## Finding the pressure at which Cs4ZnCl6 (Im-3m) reaches a given mean nearest-neighbour distance

At which pressure does Cs4ZnCl6 (Im-3m) have a mean nearest-neighbour distance of 2.781 Å, within 0.005 Å? The calculations below, done with PET-MAD-S 1.6 in UPET, answer this. We can only run the calculations at 0, 1.5, 3 and 4.5 GPa.

I started at 4.5 GPa, which gives 2.764 Å.

The value so far is too low. Since pressure usually brings the atoms closer together, the next run was 3 GPa, which gave 2.784 Å.

This meets the target of 2.781 Å within the tolerance, and the search stops after two runs.